Search among films that contain sulfur for a target ionisation energy

Among 12 films that contain sulfur, I searched for one with an ionisation energy within 0.040 eV of 5.702 eV, calculating the candidates one at a time with PBE in GPAW 26.7.0.

I start from the band gaps obtained in earlier calculations, which the table below gives for each candidate.

```
candidate         crystal structure    film  band gap (eV)
CdHgSeS(11-20)                 P3m1   4.3 Å           1.93
CdHgS2(100)                  Pmn2_1  12.7 Å           1.07
NaS2(110)                     I-42d  10.3 Å           1.81
HgS(10-10)                   P6_3mc   7.4 Å           0.56
ZnCd2Te2S(010)                   Cm   6.6 Å           1.70
Li3PS4(100)                   I-42m   8.4 Å           1.89
Pb5Se4S(010)                   Immm  12.4 Å           1.03
Zn2SeS(010)                  Pmc2_1   6.8 Å           1.84
NaBiS2(100)                    Fdd2  10.2 Å           1.02
CrAuS2(11-20)                  R-3m   7.1 Å           0.34
ZnCd2SeS2(11-20)               P3m1   4.1 Å           2.18
CuAgAs2S2(100)               Pmn2_1   5.8 Å           1.08
```

I relied on a trend seen in earlier results for films that contain sulfur: where the band gap is larger, the ionisation energy is mostly higher as well.

My first calculation was for ZnCd2Te2S(010). The result is 5.497 eV. Too low, so I looked for a larger band gap and took CdHgSeS(11-20) (1.93 eV). The result is 5.756 eV. The linear estimate from the last two results is a band gap of about 1.88 eV. Among the remaining crystals, Li3PS4(100) with 1.89 eV is nearest, and its result is 5.746 eV. Since the result is too high, the next candidate has a smaller band gap. I chose Zn2SeS(010) (1.84 eV), which gives 5.676 eV. This crystal is the one I was looking for.